# Exercise: screening single layers by electron affinity

Which of 9 single layers has an electron affinity of 5.62 eV, within 0.07 eV? The electron affinity is calculated with PBE in CP2K 2026.2, one candidate at a time. A relaxation with PBEsol preceded these calculations and provided the crystal structures.

From earlier calculations we already know the band gap of every candidate. These values are collected in the following table.

```
candidate,band gap (eV)
Hf3SnSe7S,0.2
SbCl3,2.8
Bi6Te6Se2S,1.0
BiCl3,3.4
Al6Se5S,2.1
AsCl3,3.0
CrGeTe3,0.3
Zr2Se3S,0.8
ZrHf3Se7S,0.5
```

For single layers, earlier results suggest that the electron affinity tends to be smaller when the band gap is larger. We let this guide the search.

For the first candidate, Zr2Se3S, we obtain an electron affinity of 5.53 eV. This is too low, so we turn to a crystal with a smaller band gap: CrGeTe3, with 0.3 eV. It gives 4.47 eV. Contrary to the rule of thumb, CrGeTe3 takes us further from the target. Other factors besides the band gap must play a role, and we carry on. We are below the target, so we move to Hf3SnSe7S, with a smaller band gap of 0.2 eV. Its result is 5.61 eV. Since this crystal meets the target, the search is finished after three runs.